# Adjusting biaxial strain in the (0001) plane to reach a chosen density in Si5Sn3 (R3m)

Target: a density of 3.92 g/cm³ for Si5Sn3 (R3m), within 0.01 g/cm³. To get there, the biaxial strain in the (0001) plane is changed and each run is calculated in tblite 0.8.0 with GFN1-xTB. We can set up runs at 0, +0.8, +1.6 and +2.4 % and at no other setting.

The first setting tried is 0 %, which gives 4.01 g/cm³. Stretching a crystal usually lowers its density. With the value too high, that points to +0.8 % as the next setting. Result: 3.97 g/cm³. On a linear estimate the target lies at about +1.80 %. The closest setting that can be run is +1.6 %: 3.92 g/cm³. That is within the tolerance of the target, so the search stops here.